### Determination of the thickness of a film with (001) faces that yields a prescribed band gap in NaF (rock salt)

The aim is a band gap of 5.59 eV for NaF (rock salt), with a tolerance of 0.01 eV. The required thickness of a film with (001) faces is located by a series of PW91 calculations in VASP 6.6.1. The settings considered here are restricted to 4.7, 7, 9.4 and 11.7 Å.

At 11.7 Å, a value of 5.67 eV is obtained.

Since the result at the outermost setting already exceeded the target, only settings on one side were left. The calculation was then repeated with 7 Å, which gave 5.59 eV. The required setting is 7 Å, for which 5.59 eV is found.